Finding the share of In replaced by Ga that gives InP (rock salt) a chosen mean nearest-neighbour distance

For InP (rock salt), we look for the share of In replaced by Ga that gives a mean nearest-neighbour distance of 2.7456 Å, to within 0.0100 Å. Each run is a PET-MAD-S 1.6 calculation in UPET 0.3.1. The choice is restricted to 0, 25, 50, 75 and 100 %, since these are the only settings at which a run can be made.

The search opens with a run at 75 %, which gives 2.6128 Å. The value is too low, but from one run we cannot tell the direction. So we try 50 %, which gives 2.6619 Å. The last two points, joined by a straight line, reach the target at about 7 %. At 0 %, the nearest setting, the result is 2.7459 Å. The search is finished, since this value is close enough to 2.7456 Å. It took three runs.